I search 11 crystals that contain antimony for a volume per atom of 15.66 Å³, within 0.40 Å³. Each candidate gets its own PBE+U calculation in VASP.

The table below lists the mean atomic mass of each candidate, which is already known.

```
candidate             mean atomic mass (u)
NaCo2SbO4 (P4/nmm)                    40.8
K3V2SbO6 (C2/m)                       36.4
RbCrSbO4 (R-3)                        46.2
VFeSb (half-Heusler)                  76.2
Eu2Zn5Sb (Cmcm)                       94.1
Ni2SbO5 (I4_1/amd)                    39.9
EuPdSb (Pnma)                        126.7
Rb2Co2Sb2O7 (C2/m)                    49.6
Na3Mn2SbO6 (C2/m)                     33.1
Cr2Ga2Sb2O9 (Pbam)                    42.1
Mn5Cr2SbO12 (C2/m)                    34.6
```

Earlier results for crystals that contain antimony show that those with a higher mean atomic mass mostly have a larger volume per atom, and I use that to guide the choice.

1. First comes Eu2Zn5Sb. Its volume per atom is 22.43 Å³.
2. Since the result lies above the target, I pick RbCrSbO4, whose mean atomic mass is lower at 46.2 u. It gives 17.75 Å³.
3. Too high, so I move to a lower mean atomic mass. Na3Mn2SbO6 has 33.1 u and comes out at 12.21 Å³.
4. A straight line through the last two results puts the target at a mean atomic mass of about 41.3 u. Of the crystals left, NaCo2SbO4 comes nearest (40.8 u), and it gives 15.44 Å³.

It falls within the tolerance, so this crystal is the one, found after four runs.